We determine the strain along [001] under uniaxial stress at which the density of NaSr2SiI (P4mm) reaches 2.77 g/cm³, within 0.01 g/cm³, using PBEsol calculations in VASP. Calculations are available only at -2, -1, 0, +1 and +2 %.

Starting at 0 %, we obtain 2.79 g/cm³. It is known that stretching a crystal usually lowers its density. As the result was too high, the search moved to +2 % and obtained 2.74 g/cm³. The linear estimate from the last two runs places the target near +0.8 %. We run at +1 %, the closest available setting, and obtain 2.77 g/cm³. The target of 2.77 g/cm³ is thus met within the tolerance, and the search stops here.